Our question concerns SnF2 (P4_12_12): for which biaxial strain in the (001) plane is its electronic permittivity equal to 3.694, within a tolerance of 0.009? We answer it by calculation, using VASP with PBEsol. The calculations can be carried out only at the following settings: -1, 0, +1 and +2 %.

The first run, at +2 %, gives 3.585. With the first run at an end of the range and its result too low, the remaining candidates lie on one side. 0 % is run next and gives 3.673. We moved the right way, but not far enough. The next run is therefore at -1 %, further on, and gives 3.719. The search ends without a setting that meets the tolerance. The target of 3.694 lies between the results for -1 % and 0 %, which are neighbouring settings, but neither result is close enough. The closer of the two is 0 %, with 3.673. A straight line between the two results reaches the target at about -0.5 %.